The task: find the biaxial strain in the (0001) plane at which NbS (NiAs type) has a Fermi velocity of 5.18 ×10⁵ m/s, give or take 0.01 ×10⁵ m/s. Each trial is a PBEsol calculation run in Quantum ESPRESSO 7.5. Only the settings 0, +1, +2 and +3 % are open to us, so we work with these.

At 0 %, the first calculation gives 5.22 ×10⁵ m/s.

We began at one end of the range and got a value above the target. The search can only continue in one direction now. Trying +2 % gives 5.18 ×10⁵ m/s. We are within the tolerance now, and the search stops.